The task is to find, among 10 crystals that contain carbon, a crystal whose longitudinal speed of sound is 5.1 km/s. A deviation of 0.2 km/s is allowed. The calculations use GFN1-xTB in tblite 0.8.0, one crystal after another.

We start from the mean atomic mass, which is known for all candidates:

```
candidate	structure	mean atomic mass (u)
NbSi3C4	P-4m2	28.2
Ge5Sn2C	P3m1	76.6
TaSi3Ge3C	P3m1	61.9
GeC3	P-4m2	27.2
TiSi8SnC10	R3m	25.6
Ge5PbC6	P3m1	53.5
Si7PbC8	F-43m	31.2
Si3Ge2SnC2	Cmm2	46.5
SiGe3C4	P-43m	36.8
Si5Ge5PbC	Cm	60.2
```

Among crystals that contain carbon, a higher mean atomic mass mostly goes with a lower longitudinal speed of sound. This is known from earlier results, and it guides our choice. Start with TiSi8SnC10. Its longitudinal speed of sound is 9.6 km/s. The value is above the target. The next candidate should have a higher mean atomic mass. We take TaSi3Ge3C, whose mean atomic mass is 61.9 u. The result is 5.1 km/s. This crystal meets the target of 5.1 km/s. We stop after two runs.